Question: which of 12 crystals of space group Pmmm reaches a density of states near the Fermi level of 0.389 states/eV per atom, within 0.020 states/eV per atom? I compute candidates one by one using LDA (VWN) in FLEUR. Structures had been relaxed with PBEsol prior to these runs.

Each candidate's mean atomic mass is known in advance. The table gives it.

| candidate | mean atomic mass (u) |
|---|---|
| FeCoNiPt | 92.1 |
| LiLaPbP2 | 83.0 |
| TiVGe2 | 61.0 |
| LiLaSnP2 | 65.3 |
| TiTaGe2 | 93.5 |
| LiLaGeP2 | 56.1 |
| ZrTi2MoSi4 | 49.4 |
| TaCoRhRu | 111.0 |
| ZnAl6Pd | 41.7 |
| TaMoB4 | 53.4 |
| Mn2NiPt | 90.9 |
| Al4NiCu2Ru | 49.3 |

Earlier results for crystals of space group Pmmm show that those with a higher mean atomic mass mostly have a higher density of states near the Fermi level. I use this to guide the choice.

1. The search begins with TaCoRhRu, with a density of states near the Fermi level of 0.920 states/eV per atom.
2. The result is above the target. Next is TiVGe2, whose mean atomic mass is lower at 61.0 u. It gives 0.730 states/eV per atom.
3. That is too high, so I turn to a crystal with a lower mean atomic mass: ZnAl6Pd, at 41.7 u. It gives 0.347 states/eV per atom.
4. From a straight line through the two latest results, the target lies near a mean atomic mass of 43.8 u. Al4NiCu2Ru, with 49.3 u, is closest and gives 0.353 states/eV per atom.
5. That is too low, so I turn to a crystal with a higher mean atomic mass: TaMoB4, at 53.4 u. It gives 0.388 states/eV per atom.

The result is close enough to 0.389 states/eV per atom. I take this crystal as the answer.